Finding the shear strain between [001] and [110] at which Ba2HfTiO6 (P4/mmm) reaches the wanted mean nearest-neighbour distance

Using MACE-MPA-0 in MACE 0.3.16, I looked for the shear strain between [001] and [110] that brings the mean nearest-neighbour distance of Ba2HfTiO6 (P4/mmm) to 2.191 Å, to within 0.001 Å. I should say that runs are possible at 0, +1.5, +3 and +4.5 % and at nothing in between.

I started at +4.5 %, which gave 2.188 Å. The first run was at one end of the available settings, and its result came out too low. That leaves only the settings on one side, so the next run used +3 %, which gives 2.191 Å. That meets the target within the tolerance, so there was no need to go further. In all, the search used two runs.